Which of 8 crystals that contain indium attains an elastic constant C13 of 32.03 GPa, within a tolerance of 2.00 GPa? Candidates are calculated in turn, at the SevenNet-l3i5 level in SevenNet.

Previous calculations provide the formation energy for all of the candidates. These values are given below.

```
candidate,structure,formation energy (eV/atom)
AlInCu3O6,R3m,-1.229
InAuSe,P4/mmm,0.092
InTlP2,R3m,-0.004
HfTiInCuO6,R3,-2.311
Ga4InAs5,I-4m2,-0.318
GaIn3O6,R-3,-1.601
Sc2GaInSe6,P-3m1,-0.878
MgInHC,P4/mmm,0.525
```

Among crystals that contain indium, a higher formation energy has generally gone together with a lower elastic constant C13 in earlier results. The search makes use of this. We begin with InAuSe, which gives 6.27 GPa. This is too low, so a crystal with a lower formation energy is taken next: Ga4InAs5, whose formation energy is −0.318 eV/atom. It gives 43.14 GPa. Joining the last two results by a straight line suggests a formation energy near −0.194 eV/atom. Among those left, InTlP2 (−0.004 eV/atom) is the nearest and gives 20.25 GPa. The search therefore closes here. For the wanted crystal, the evidence gathered thus far and the guiding rule indicate a formation energy somewhere between −0.318 eV/atom and −0.004 eV/atom, and no remaining candidate has one in that interval. The nearest value obtained was 43.14 GPa, for Ga4InAs5.